## Finding the right density among crystals that contain sodium

This section looks for a crystal among 10 crystals that contain sodium whose density is 3.81 g/cm³, give or take 0.20 g/cm³. Candidates are calculated one by one with r2SCAN in GPAW.

Below we list the mean atomic mass, which is already available for all candidates.

| candidate | structure | mean atomic mass (u) |
|---|---|---|
| NaCaBr3 | cubic perovskite | 60.56 |
| Na3LiI4 | Pm-3m | 72.94 |
| NaNO3 | R-3c | 17.00 |
| BaNaNbBiO6 | F-43m | 55.82 |
| NaAgSe | P4/nmm | 69.94 |
| NaHg2 | P6/mmm | 141.39 |
| NaC | Immm | 17.50 |
| NaPb | CsCl type | 115.09 |
| NaGa4 | I4/mmm | 60.38 |
| Rb2NaYF6 | Fm-3m | 39.68 |

Looking at earlier results for crystals that contain sodium, a higher mean atomic mass usually comes with a higher density. The search makes use of this. Our first calculation, for NaPb, yields 7.00 g/cm³. Since the result is above the target, the next candidate should have a lower mean atomic mass. We pick NaCaBr3 (60.56 u), which gives 2.79 g/cm³. The last two results, joined by a straight line, suggest a mean atomic mass of about 73.77 u. The closest remaining match is Na3LiI4, with 72.94 u, giving 3.74 g/cm³. That settles it: this is the crystal the search set out to find.